# Search over strain along [11-20] under uniaxial stress for a target minimum direct gap of HgCdTe2 (P3m1)

The question addressed was at what strain along [11-20] under uniaxial stress the minimum direct gap of HgCdTe2 (P3m1) would be 0.381 eV, with a tolerance of 0.005 eV. It was answered by a series of HSEsol calculations in VASP. Structural relaxation had been carried out separately, with r2SCAN, prior to these calculations. No settings other than -3, -2, -1 and 0 % could be used for the runs.

The first run, at 0 %, gave 0.418 eV. Because the opening run sat at an extreme of the range and its result exceeded the target, the search continued from the one side left open. Setting −2 % was tried next and yielded 0.369 eV.

The results at −2 % and 0 % bracketed the target. A run at −1 %, which lay between them, gave 0.396 eV. The target of 0.381 eV lay between the results for the neighbouring settings −2 % and −1 %, but neither came within the tolerance. The closer of the two was −2 %, with 0.369 eV. A straight-line interpolation between the two results placed the target at about −1.6 %.